### SnO2 (rutile): setting the transverse strain by strain along [100] under uniaxial stress

Goal: find the strain along [100] under uniaxial stress at which the transverse strain of SnO2 (rutile) reaches −0.3 %, within 0.1 %. Calculations with PBE in CP2K are used to answer this. Runs can be done at -1.5, -0.75, +0.75 and +1.5 % only.

Starting point −1.5 % yields 0.6 %. Because a crystal that is stretched in one direction usually shrinks across it, a value that is too high means stepping toward −0.75 %. Result: 0.3 %. From the last two runs, a linear estimate gives roughly +0.75 %. The closest setting that can be run is +0.75 %, and it yields −0.3 %. That is within tolerance, so the search stops here.